At which pressure does the minimum optical phonon frequency of NbN (WC type) come to 546.0 cm⁻¹, within 1.0 cm⁻¹? We answer this with PBEsol runs in VASP 6.6.1. The only settings we can calculate are 0, 4, 8 and 12 GPa.

Starting point 0 GPa. Result: 526.3 cm⁻¹.

Since the first run already uses an extreme setting and its value is too low, the search can only move one way. 4 GPa is next and gives 536.6 cm⁻¹.

From the last two runs a straight line gives roughly 7.7 GPa. We take 8 GPa as the nearest setting. Result: 546.4 cm⁻¹.

The value is close enough to 546.0 cm⁻¹, so the search closes after three runs.

The following table collects the runs above in chronological order.

| pressure (GPa) | min. optical phonon at Γ (cm⁻¹) |
|---|---|
| 0 | 526.3 |
| 4 | 536.6 |
| 8 | 546.4 |